Which of 12 crystals that contain indium has an effective electron mass of 0.154 mₑ, within 0.020 mₑ? The effective electron mass is calculated with WC in FLEUR for one candidate at a time. Geometry relaxation was done separately, with PBE. Earlier calculations give the following values of band gap for the candidates.

```
candidate   structure  band gap (eV)
YInN2        I4_1/amd            1.1
ZnGaInTe4         I-4            0.8
YScAlInN4        Pmm2            1.3
AlGa2InO6       P-3m1            1.9
La2GaInO6         R-3            3.0
YSc2InN4        I-4m2            0.7
AlGa2InO6          R3            2.3
ScAlIn2N4        P2/m            0.7
ScIn3O6           R-3            1.8
Ga5InAs3P3       P3m1            0.3
AlGaIn2O6       P-6m2            1.5
YScIn2N4         Pmm2            1.3
```

Earlier results for crystals that contain indium show that those with a larger band gap mostly have a larger effective electron mass. This guides the choice of candidates.

Ga5InAs3P3 is calculated first: 0.030 mₑ.

Below target. ZnGaInTe4, whose band gap is larger at 0.8 eV, gives 0.085 mₑ.

The value is too low. YInN2, with a larger band gap of 1.1 eV, comes next and gives 0.164 mₑ.

With a target of 0.154 mₑ, this crystal meets the criterion, and no further crystals are needed.